### Crystals of space group R3m screened by minimum direct gap

The question was which of 10 crystals of space group R3m had a minimum direct gap of 1.0 eV, within 0.1 eV. It was answered by vdW-DF-cx calculations in SIESTA, one candidate after another. The crystal structures had been relaxed with PBEsol before these calculations.

The following table lists the mean atomic mass of each candidate, which was known before any calculation.

| candidate | mean atomic mass (u) |
|---|---|
| Al2AsP | 40 |
| LiAlS2 | 25 |
| AlIn4P5 | 64 |
| AlBN2 | 16 |
| CaSbCN | 47 |
| CdPbSeS | 108 |
| ScZnAlO4 | 29 |
| MgZn2CdS4 | 49 |
| GaAlN2 | 31 |
| YSc3Al3N7 | 29 |

In earlier results for crystals of space group R3m, those with a higher mean atomic mass mostly had a smaller minimum direct gap, and this trend guided the search.

First, YSc3Al3N7 was calculated, giving 1.3 eV. The value exceeded the target, so the search moved to a higher mean atomic mass, taking GaAlN2 (31 u). It gave 2.7 eV. GaAlN2 did not follow the rule of thumb, and its result lay further from the target. The mean atomic mass was thus not all that counted, and the search went on. Since the value was too high, AlIn4P5 was calculated next, as its mean atomic mass of 64 u was higher. The result was 1.1 eV. The search ended here, since this crystal was the one being looked for.